**Screening crystals of the Cu3Au type by their transverse speed of sound**

The task is to find, among 12 crystals of the Cu3Au type, one with a transverse speed of sound of 2.15 km/s (within 0.07 km/s). Candidates are calculated one by one using SevenNet-l3i5 in SevenNet 0.13.0.

We have the mean nearest-neighbour distance for all candidates from earlier calculations. They are listed here.

```
candidate  mean nearest-neighbour distance (Å)
MnAu3                                    2.877
Mn3Sb                                    2.696
CoNi3                                    2.484
Ni3Pd                                    2.580
FePd3                                    2.756
ScIn3                                    3.208
Mn3Pt                                    2.596
Cu3Pt                                    2.633
FePt3                                    2.756
Zn3Mo                                    2.752
MnPt3                                    2.782
TiZn3                                    2.776
```

Earlier results for crystals of the Cu3Au type show that those with a larger mean nearest-neighbour distance mostly have a lower transverse speed of sound. We use this to choose the next candidate. The first candidate is FePt3. Its transverse speed of sound comes out at 2.39 km/s. The last result sits above the target. Next comes MnPt3, with its larger mean nearest-neighbour distance of 2.782 Å, and it gives 2.19 km/s. Found it after two runs. The search ends.